**Selecting, from crystals that contain tantalum, a crystal of given volume per atom**

The question considered here is which of 9 crystals that contain tantalum reaches a volume per atom of 13.96 Å³ to within 0.20 Å³. Calculations in the unnamed code with HSE12s address it, candidate by candidate.

Each candidate is listed below together with its mean atomic mass, which is already known.

```
candidate         mean atomic mass (u)
TiTaMo4 (Cmmm)                   102.1
TaNb7N8 (P-6m2)                   59.0
TaRuGe (P-6m2)                   118.2
TaWMo4 (Cmmm)                    124.8
TaMo3N4 (P-3m1)                   65.6
Ta3WSi2 (Fmm2)                   130.5
Ta7NbN8 (P-6m2)                   92.0
TaNi6Si4 (P-6m2)                  58.7
Ta5Nb3N8 (Amm2)                   81.0
```

For crystals that contain tantalum, previous results suggest that the mean atomic mass and the volume per atom tend to rise together: those with a higher mean atomic mass mostly have a larger volume per atom. This serves as a guide in the present search.

The calculation for TaNb7N8, taken first, gives 10.38 Å³. Since the result falls short of the target, the next candidate is chosen with a higher mean atomic mass. This is TiTaMo4, with a mean atomic mass of 102.1 u, and its calculation yields 15.78 Å³. Drawing a straight line through the two most recent results, the target corresponds to a mean atomic mass of roughly 87.6 u. Among the candidates left, Ta7NbN8, with 92.0 u, lies closest, and its calculation gives 10.42 Å³. The guiding rule, applied to the results gathered so far, confines the mean atomic mass of the wanted crystal to the range from 92.0 u to 102.1 u. No candidate that remains untried lies in that range, and the search accordingly concludes after three runs. Of the crystals examined, TiTaMo4 came closest, with 15.78 Å³.